Calculations with VASP 6.6.1 at the PBE level are employed to determine the strain along [0001] under uniaxial stress at which the volume per atom of Ga3AlAs4 (P3m1) equals 23.93 Å³ within 0.02 Å³. Only the settings -1.5, -0.75, 0, +0.75 and +1.5 % are accessible to the calculations, which restricts the comparison to these points.

A calculation at +0.75 % provides the starting value of 23.82 Å³. The result so far was too low, and since stretching a crystal usually gives it more volume, the next run used +1.5 %, which gave 23.94 Å³. The result is therefore close enough to the target, and the search concluded after two runs.